Finding a crystal with a target maximum zone-centre phonon frequency without LO shift among crystals that contain hafnium

Among 16 crystals that contain hafnium, we want one with a maximum zone-centre phonon frequency without LO shift of 728.66 cm⁻¹, give or take 20.00 cm⁻¹. The calculations use SevenNet-0 in SevenNet and treat one candidate per run. To guide the choice, here is the mean atomic mass of every candidate, known before the search.

| candidate | mean atomic mass (u) |
|---|---|
| HfGe2SnO8 (Cmmm) | 47.5 |
| HfCu2Si2 (I4/mmm) | 72.4 |
| HfSnO3 (cubic perovskite) | 69.0 |
| Hf2TiNbO8 (Pmmm) | 52.1 |
| MgHfZnSe4 (C2/m) | 83.4 |
| Mg2HfSnO6 (R3) | 44.2 |
| KYHf2O6 (Amm2) | 58.1 |
| HfTiPb2O6 (R3m) | 73.7 |
| Sr2HfSnO6 (Fm-3m) | 56.8 |
| ZrHfIr6B (P4mm) | 159.3 |
| Mg3ZrHf2O9 (P4/mmm) | 44.3 |
| Hf2P (P-62m) | 129.3 |
| HfMo3N4 (P2/m) | 65.3 |
| HfSi5Ge2C4 (P3m1) | 42.7 |
| HfNiSi2 (Pmn2_1) | 73.3 |
| Hf2TaWC4 (C2/m) | 96.2 |

Among crystals that contain hafnium, a higher mean atomic mass has mostly gone with a lower maximum zone-centre phonon frequency without LO shift in earlier results, and the search uses this to choose the next candidate. Our first calculation, for HfCu2Si2, gives a maximum zone-centre phonon frequency without LO shift of 549.92 cm⁻¹. The result is below the target. We move to a crystal with a lower mean atomic mass, HfSi5Ge2C4 at 42.7 u, and obtain 804.80 cm⁻¹. A straight line through the last two results puts the target at a mean atomic mass of about 51.6 u. Of the candidates left, Hf2TiNbO8 comes nearest (52.1 u), and it gives 719.89 cm⁻¹. Since this matches 728.66 cm⁻¹ within the tolerance, the search ends with this crystal.